We want the thickness of a film with (100) faces at which Al4CoNiRu2 (I4/mmm) has a mean nearest-neighbour distance of 2.477 Å, within 0.002 Å. The calculations for this are done with SevenNet-l3i5 in SevenNet 0.13.0. The available settings are 4.2, 6.2, 8.3 and 10.4 Å, and runs can only be done at these values.

At 6.2 Å, the first calculation gives 2.471 Å. That is too low, and one run alone does not tell us which way to go, so we make a second run at 10.4 Å. It gives 2.484 Å.

Since the results at 6.2 Å and 10.4 Å are on either side of the target, we pick 8.3 Å, between the two. This gives 2.476 Å. This falls within the tolerance, so the search is finished.